Problem: determine the biaxial strain in the (001) plane that gives Al2SbAs (P-4m2) a band gap of 0.728 eV ± 0.004 eV. Method: PBE, as run in SIESTA 5.4.2. Calculations are available only at the following settings: -2, -1, 0, +1 and +2 %.

The search starts at 0 %. The result there is 0.737 eV. This is too high. One run does not show which direction to take, so a second run is made at -2 %, giving 0.751 eV. A straight line through the last two points puts the target near +1.3 %. We run at +1 %, the nearest available setting, and obtain 0.727 eV. Since this value is within the tolerance, no further run is needed. In total, the search took three runs.